The pressure is sought at which NaF (rock salt) has a change in volume per atom of −6.7 %, with a tolerance of 0.3 %. Calculations with r2SCAN+rVV10 in VASP decide the question. The set of permitted settings is restricted to 1.5, 3, 4.5 and 6 GPa.

The search begins at 1.5 GPa, where the value obtained is −2.3 %. An extreme setting was used first and gave a value above the target. The search is thus confined to the settings on the opposite side, of which 4.5 GPa is taken next. It yields −6.2 %. The last step moved in the right direction but not far enough, so the next run is at 6 GPa, further on. It gives −7.7 %. The search ends without a setting within the tolerance. The neighbouring settings 4.5 GPa and 6 GPa give results on either side of −6.7 %. The nearest result is that of 4.5 GPa, −6.2 %. A straight line between the two results gives the target at approximately 5.0 GPa.